Searching crystals that contain tungsten for a given effective electron mass

To find a crystal with an effective electron mass of 0.75 mₑ, within 0.09 mₑ, candidates from a set of 11 crystals that contain tungsten are calculated one by one. The calculations use PBE in SIESTA. Listed below is the minimum direct gap for each candidate, known from calculations carried out earlier.

```
candidate  structure  minimum direct gap (eV)
WSnO5           I4mm                     1.69
ZnCdW2O8          P2                     2.91
CaWO4         I4_1/a                     3.96
HfWH2O6          R-3                     2.50
LiLaW2O8         I-4                     4.02
MgZnW2O8          P2                     3.05
ZrWN2O2           Cm                     1.38
CdHgW2O8          P2                     2.57
CaZnW2O8          P2                     3.20
RbSrLaWO6      F-43m                     2.47
CaWO4       I4_1/amd                     4.25
```

Among crystals that contain tungsten, earlier results suggest that a larger minimum direct gap mostly goes with a larger effective electron mass. The search uses this to choose the next candidate.

1. The search begins with CdHgW2O8, which gives 1.27 mₑ.
2. The last result is too high, so a crystal with a smaller minimum direct gap is next: WSnO5, whose minimum direct gap is 1.69 eV. It gives 0.81 mₑ.

With this result the search is complete. It took two runs in total.